This study searches for the biaxial strain in the (100) plane that brings the strain normal to the plane of Cd4PbSeS4 (I-4m2) to -1.55 %, to within 0.30 %, using SevenNet-l3i5+D3(BJ) calculations in SevenNet. Runs can be performed at -3, -1.5, +1.5 and +3 %, and at no settings in between.

A first calculation at +3 % returns -3.03 %.

At this point the result is too low. It is known that a crystal that is stretched in a plane usually gets thinner across it. This points the search toward -1.5 %, where the value is 1.69 %.

A linear estimate from the last two results places the target near +1.6 %, so the next run is at +1.5 %, the closest available setting. It yields -1.53 %.

The value is close enough to the target, and the search ends after three runs.